**Finding the biaxial strain in the (0001) plane that gives NiAs (NiAs type) a chosen volume per atom**

Task: find the biaxial strain in the (0001) plane that brings the volume per atom of NiAs (NiAs type) to 14.15 Å³. The result may deviate by 0.02 Å³. We compute with MACE-MPA-0 in MACE 0.3.16. The search is limited to the settings -3, -2, -1 and 0 %.

A run at 0 % comes first. It returns 14.62 Å³. The value so far is too high. We know that stretching a crystal usually gives it more volume. The next setting is therefore -1 %. It gives 14.44 Å³. Draw a straight line through the last two points. It meets the target near -2.6 %. At -3 %, the closest setting, we get 14.14 Å³. This is within the tolerance. The search ends.